Question: at which biaxial strain in its plane does the minimum direct gap of BiTeI (single layer) reach 1.970 eV, within 0.010 eV? We answer this with PBEsol calculations in VASP. Runs are only possible at -1, 0, +1 and +2 %.

Starting point: 0 %. This gives 1.934 eV. We are below the target. With one point the direction is unclear, so the next run is at +2 %. It yields 1.775 eV. The last step went the wrong way. The next run is on the other side, at -1 %. It gives 1.969 eV. This value is close enough to the target of 1.970 eV. The search took three runs.